The task: find, among 10 crystals of space group Cm, a crystal whose estimated Vickers hardness equals 4.21 GPa to within 0.07 GPa. MACE-MPA-0 calculations in MACE handle one candidate at a time.

For each candidate, the table gives the bulk modulus known from earlier calculations.

```
candidate    bulk modulus (GPa)
Al3In2SbAs4                58.8
AlGaInAsP2                 73.3
AlGaInAs3                  61.5
AlGa2In3Sb6                45.1
AlGa2In3P6                 76.7
Al6Ga2As7P                 81.2
AlGa3Sb3As                 50.8
Al2BSb2As                  68.6
AlGa2In3As6                56.9
AlGa5In2As8                59.8
```

Earlier results on crystals of space group Cm guide the search. In that group, crystals whose bulk modulus is higher mostly have a higher estimated Vickers hardness.

A first calculation for AlGa2In3Sb6 yields 3.19 GPa. The result falls short of the target. Next comes AlGa5In2As8, whose bulk modulus is higher at 59.8 GPa, and it yields 4.13 GPa. A linear estimate from the last two results suggests a bulk modulus of roughly 61.1 GPa. The closest remaining candidate is AlGaInAs3 (61.5 GPa), which yields 4.01 GPa. AlGaInAs3 goes against the rule of thumb and moves away from the target. The bulk modulus alone does not decide, and we go on. We need a higher bulk modulus and take Al2BSb2As, with 68.6 GPa. It returns 4.20 GPa. This meets the target 4.21 GPa, so this crystal is the one we look for. The search ends after four runs.